# Finding the pressure that gives BeS (zinc blende) a desired change in volume per atom

We next determine the pressure that gives BeS (zinc blende) a change in volume per atom of -6.054 %, within 0.400 %, through a series of revPBE calculations in Quantum ESPRESSO 7.5. Runs are available at 3, 6, 9 and 12 GPa and at no other settings.

The first run, at 9 GPa, gives -8.287 %. That falls short of the target. To find out which way the setting should move, we ran a second calculation at 12 GPa, which gives -10.448 %. A straight line through the last two runs reaches the target at about 5.9 GPa. The nearest available setting is 6 GPa, which gives -5.873 %. This meets the target of -6.054 % within the tolerance, which concludes the search.